Using UPET 0.3.1 at the PET-OMat-S level, we search for the biaxial strain in the (0001) plane at which CsAg3O2 (P-3m1) attains a density of 4.957 g/cm³, to within 0.010 g/cm³. No settings other than -1.6, -0.8, 0, +0.8 and +1.6 % were included in the calculations.

The search begins at 0 %, where the value is 4.902 g/cm³. The result to date is too low. It is established that stretching a crystal usually lowers its density, so the search continues with −1.6 %, for which a value of 5.027 g/cm³ is obtained. A straight line through the last two runs reaches the target at approximately −0.70 %. The nearest available setting, −0.8 %, gives 4.962 g/cm³. This value meets the target within the tolerance, and no further calculations are required.

A chronological summary of all runs discussed above is provided in the table that follows.

```
strain (%)  density (g/cm³)
0                     4.902
−1.6                  5.027
−0.8                  4.962
```